A search among crystals that contain oxygen for a chosen band gap

Using HSE06@PBE in GPAW 26.7.0, I calculated the band gap for one candidate at a time, to find which of 9 crystals that contain oxygen reaches 1.856 eV within 0.200 eV. The crystal structures had been relaxed beforehand with PBEsol. For all candidates the mean atomic mass was already available, as follows:

| candidate | mean atomic mass (u) |
|---|---|
| SiO2 (Cmce) | 20.03 |
| Mg3ZnO4 (P4/mmm) | 25.29 |
| AlAuO2 (P6_3/mmc) | 63.99 |
| WSnO5 (Cm) | 54.65 |
| GeO2 (Pccn) | 34.88 |
| In2O3 (R3m) | 55.53 |
| MgZn5O6 (R3) | 37.27 |
| Mg2Zn3CdO6 (P31m) | 37.76 |
| LiLuO2 (I4_1/amd) | 53.48 |

Earlier results for crystals that contain oxygen show that those with a higher mean atomic mass mostly have a smaller band gap. I used this to guide the choice of candidates.

The first calculation, for MgZn5O6, gave 2.976 eV.

That is too high, so I took a crystal with a higher mean atomic mass next: LiLuO2, with a mean atomic mass of 53.48 u. It gave 6.446 eV.

The result for LiLuO2 moved away from the target, against the rule of thumb, so the mean atomic mass is evidently not all that counts. I continued the search nonetheless. As the value was too high, I moved to AlAuO2, whose mean atomic mass of 63.99 u is higher. It gave 1.571 eV.

As the value was too low, I moved to In2O3, whose mean atomic mass of 55.53 u is lower. It gave 1.965 eV.

The target is met by In2O3, at 1.965 eV, after four runs in all.